For AgHF2 (R-3m), the pressure is adjusted until the calculated volume per atom lies within 0.20 Å³ of 10.09 Å³. All runs use PBEsol in VASP. Runs can be performed at 0, 4, 8 and 12 GPa, and at no other setting.

A first calculation at 0 GPa returns 13.82 Å³. The current result is too high, and pressure lowers the volume per atom. The search therefore moves to 4 GPa. Result: 10.95 Å³.

The last step moved in the right direction but not far enough, so the next run is at 12 GPa, further on. It gives 9.77 Å³. From the last two runs a linear estimate gives about 9.8 GPa, so the next run is at 8 GPa, the nearest setting to it. It returns 10.23 Å³. The tolerance is met, and no further runs are needed. The search took four runs.